Of 13 crystals of four elements, which reaches a Young's modulus of 161.72 GPa (tolerance 5.00 GPa)? Each candidate is calculated in turn with MACE-MPA-0+D3(BJ) in MACE.

Formation energy of each candidate, from earlier calculations:

```
candidate           formation energy (eV/atom)
SiGeSn2O8 (I-4)                          -2.06
Ba2ZrPdO6 (Fm-3m)                        -2.53
Li2NbBiO6 (R-3)                          -2.03
CsCdAs3O6 (R3)                           -1.41
HfSn3Se3S5 (Pm)                          -0.76
Sc3SbTe4Se2 (Pm)                         -1.07
BaHfAs2O8 (P-3m1)                        -2.39
AsP2H5O10 (P-1)                          -1.69
KScSn2O6 (Amm2)                          -2.19
GeSnSb4Te8 (Cm)                          -0.16
In3Sb3SeS8 (Cm)                          -0.51
In2CdSe2S2 (C2)                          -0.62
Na2ZnSnO4 (C222_1)                       -1.75
```

Earlier results for crystals of four elements show that a higher formation energy mostly goes with a lower Young's modulus. This guides the choice of the next candidate.

For Ba2ZrPdO6, calculated first, the result is 184.32 GPa.

Since the value is above the target, KScSn2O6 follows, with its higher formation energy of -2.19 eV/atom. It gives 164.64 GPa.

This crystal is the one sought. Search complete.